Searching crystals that contain phosphorus for a chosen effective electron mass

Calculations with PBEsol in GPAW search 14 crystals that contain phosphorus for an effective electron mass of 0.30 mₑ, within 0.02 mₑ, one candidate at a time.

The following table reports the band gap of each candidate as known from earlier calculations.

| candidate | band gap (eV) |
|---|---|
| AlIn5P6 (P-4m2) | 0.885 |
| InPO4 (I4_1/amd) | 3.120 |
| Al5SbAsP3 (Pm) | 0.567 |
| B4SbAsP2 (Pmm2) | 0.592 |
| AlIn4P5 (Cm) | 0.977 |
| Cd2SiGeP4 (I-4) | 1.230 |
| RbPTeH2O3 (Cm) | 2.877 |
| K4CdP2 (R-3m) | 0.875 |
| Li4Zn4As3P (P-43m) | 0.866 |
| Mg2PBr (R3m) | 0.335 |
| Ga4InAs4P (I-4) | 0.526 |
| InPOF5 (C2/m) | 2.851 |
| Na4PC4N3 (Fmm2) | 3.091 |
| RbMgInP2 (P-4m2) | 0.882 |

The search draws on a trend among crystals that contain phosphorus: in earlier results, those with a larger band gap mostly show a larger effective electron mass.

A calculation for InPO4, the first candidate, yields 0.34 mₑ. Since the value is too high, the search moves to Na4PC4N3, whose band gap is smaller at 3.091 eV. Its result is 1.56 mₑ. Against expectation, Na4PC4N3 lands further from the target. The band gap alone does not govern the result, so we keep searching. Since the value is too high, the search moves to Mg2PBr, whose band gap is smaller at 0.335 eV. Its result is 0.16 mₑ. From the last two results, a linear estimate places the target at a band gap of about 0.611 eV. We choose B4SbAsP2, whose band gap of 0.592 eV is nearest, and obtain 0.30 mₑ. This meets the target of 0.30 mₑ, so this crystal is the one sought.